**Finding the biaxial strain in the (001) plane that gives Al3In5AsP7 (Cm) a chosen mean nearest-neighbour distance**

At which biaxial strain in the (001) plane does the mean nearest-neighbour distance of Al3In5AsP7 (Cm) come to 2.4481 Å, within 0.0020 Å? This is answered with GFN1-xTB in tblite. Values can be obtained at -3, -1.5, 0, +1.5 and +3 %, but not in between.

The first setting is 0 %. It gives 2.4670 Å. The result so far is too high. Since stretching a crystal usually moves its atoms apart, the next setting is -1.5 %. It gives 2.4578 Å. By a linear estimate from the last two runs, the target lies at about -3.1 %. The next run is at -3 %, the closest setting. It gives 2.4487 Å. This is within the tolerance. The search ends here.